At which strain along [001] under uniaxial stress does the minimum direct gap of AgC2N3 (Cmcm) reach 2.756 eV, within 0.010 eV? We answer this with calculations using PBEsol in the unnamed code. Only the following settings can be used in a run: -1, 0, +1 and +2 %.

We start at 0 %. The result is 2.940 eV. Too high. A single run does not say which way to change the setting, so the next run is at -1 %. It gives 3.033 eV.

A straight line through the last two runs reaches the target at about +2.0 %. The nearest available setting is +2 %, and it gives 2.759 eV. The value is close enough to the target of 2.756 eV, so no further run is needed.